### Searching among crystals of space group Fm-3m for a target elastic constant C12

Which of 8 crystals of space group Fm-3m has an elastic constant C12 of 88.5 GPa, to within 2.0 GPa? We calculate the elastic constant C12 with PBEsol in CP2K 2026.2, one candidate at a time.

The formation energy of each candidate is known from earlier calculations and is listed below.

```json
[
  {"candidate": "Ca6AuSiN2", "formation energy (eV/atom)": -0.7500},
  {"candidate": "Ca6SiBiN2", "formation energy (eV/atom)": -0.8887},
  {"candidate": "Ca3Ga", "formation energy (eV/atom)": -0.1099},
  {"candidate": "Na2TaNbO6", "formation energy (eV/atom)": -2.6625},
  {"candidate": "Ba2ZrNbO6", "formation energy (eV/atom)": -3.1580},
  {"candidate": "Sr3Ga", "formation energy (eV/atom)": 0.0099},
  {"candidate": "Ca6SiSnN2", "formation energy (eV/atom)": -0.7851},
  {"candidate": "Ca6SiGeN2", "formation energy (eV/atom)": -0.7583}
]
```

The choice is guided by what earlier results show for crystals of space group Fm-3m, namely that a higher formation energy mostly comes with a lower elastic constant C12.

The first candidate is Ca6AuSiN2, with an elastic constant C12 of 32.7 GPa.

Too low. The next candidate, Ba2ZrNbO6, has a lower formation energy (−3.1580 eV/atom) and gives 89.4 GPa.

So this crystal is the answer, matching 88.5 GPa closely enough.